Looking for the biaxial strain in the (001) plane that gives MgO (rock salt) a mean nearest-neighbour distance of 2.0778 Å (within 0.0020 Å). Using rigid-ion Morse in LAMMPS 22 Jul 2025. We can compute at 0, +1, +2 and +3 % and at no other settings.

Started at 0 %. Result: 2.1201 Å.
The first run used the setting at one end of the range. Its value was too high. Only settings on one side are left, so +2 % is next. It gives 2.0918 Å.
From a straight line through the last two results: about +3.0 %. Nearest setting, +3 %, gives 2.0790 Å.
That is within the tolerance. We stop here.

Table of runs, in order:

```
strain (%)  mean nearest-neighbour distance (Å)
0                                        2.1201
2                                        2.0918
3                                        2.0790
```